Screening crystals of space group Cm for a target effective hole mass

Using CP2K 2026.2 with PBE+D3, the workflow calculates the effective hole mass of 8 crystals of space group Cm one by one until it finds a value of 1.3 mₑ, within 0.1 mₑ. The geometries entering the workflow had already been relaxed using PBE, not the method of the property calculations.

The table below lists the band gap of each candidate, as known from earlier calculations.

<table>
<tr><th>candidate</th><th>band gap (eV)</th></tr>
<tr><td>AlGaIn2S6</td><td>1.058</td></tr>
<tr><td>Al2Ga2InAs5</td><td>0.497</td></tr>
<tr><td>Cd3HgSe2S2</td><td>0.302</td></tr>
<tr><td>Li4SiGeS6</td><td>2.305</td></tr>
<tr><td>AlGa5N6</td><td>2.030</td></tr>
<tr><td>AlGaIn2O6</td><td>1.267</td></tr>
<tr><td>AlGaIn2Se6</td><td>0.485</td></tr>
<tr><td>AlGa2SbAs2</td><td>0.315</td></tr>
</table>

Since, among crystals of space group Cm, the effective hole mass has mostly been larger where the band gap is larger, the workflow takes this into account when choosing the next candidate.

Starting the search, AlGaIn2O6 is calculated first and gives 3.6 mₑ. This is too high, so the next candidate should have a smaller band gap. The choice is AlGa2SbAs2, whose band gap is 0.315 eV, and it gives 0.1 mₑ. Drawing a straight line through the two most recent results places the target near a band gap of 0.641 eV. The nearest remaining crystal is Al2Ga2InAs5, at 0.497 eV, which yields 0.1 mₑ. The result falls short of the target, so the search moves to AlGaIn2S6, whose band gap of 1.058 eV is larger. It gives 1.0 mₑ. With the results in hand, the search comes to an end without a crystal that fits. Both the guiding rule and the values so far indicate a band gap between 1.058 eV and 1.267 eV for the wanted crystal, but the untried candidates all fall outside that range. The best approach to 1.3 mₑ was AlGaIn2S6's, at 1.0 mₑ.